Task: find the pressure at which the lattice parameter c of AlGaSbAs (P3m1) reaches 6.7517 Å, within 0.0020 Å. Calculations use PBEsol+D3(BJ) in GPAW. The calculations cover 0, 0.5, 1 and 1.5 GPa. No other settings are available.

Start at 0 GPa. Result: 6.7985 Å. Current result: too high. From physics, pressure usually shortens the lattice parameters. So the search moves to 0.5 GPa. Result: 6.7821 Å. By a straight line through the last two results, the target lies at about 1.43 GPa. Closest setting: 1.5 GPa. It gives 6.7509 Å. Result accepted: 1.5 GPa, with 6.7509 Å. Total: three runs.